# Search among crystals that contain selenium for a wanted band gap

Calculations with PBEsol in GPAW were run one candidate at a time to find which of 10 crystals that contain selenium had a band gap of 3.749 eV, within 0.090 eV. The formation energy of each candidate was already known from earlier calculations and is listed below.

```
candidate           formation energy (eV/atom)
Ga2TeSe (Ima2)                         -0.3106
In4TeSeS2 (Pm)                         -0.4338
MnAg2GeSe4 (I-42m)                     -0.0449
IrRuSe4 (P2_1/c)                       -0.3935
Mg8Te7Se (Pmm2)                        -0.8616
Ta2NbVSe8 (Pmmm)                       -0.6091
Cd4TeSeS2 (P3m1)                       -0.5250
Hf2SeS3 (Imm2)                         -1.5269
Sr2SeSO6 (Pm)                          -2.1059
Na3PSe4 (I-43m)                        -0.7436
```

For crystals that contain selenium, earlier results had shown that the formation energy and the band gap mostly moved in opposite directions, with a higher formation energy giving a smaller band gap. We relied on this when choosing.

The first candidate was IrRuSe4, whose band gap came out at 0.000 eV. Because the last result was too low, Sr2SeSO6, with a lower formation energy of -2.1059 eV/atom, was calculated next and gave 3.686 eV. This was the crystal we had been looking for, and the search ended there.